# Tuning the mean nearest-neighbour distance of Li2TaNbO6 (R-3) by biaxial strain in the (0001) plane

Calculations with MACE-MPA-0 in MACE determine the biaxial strain in the (0001) plane at which the mean nearest-neighbour distance of Li2TaNbO6 (R-3) comes to 2.017 Å, within 0.003 Å. Runs are available only at -2.4, -1.2, 0, +1.2 and +2.4 %.

At 0 %, the first result is 2.005 Å. It is known that stretching a crystal usually moves its atoms apart. The value so far being too low, +2.4 % was chosen next and gave 2.026 Å.

A straight line through the last two runs reaches the target at about +1.4 %. The nearest available setting, +1.2 %, gives 2.015 Å. The target of 2.017 Å is met within the tolerance, and the search is complete.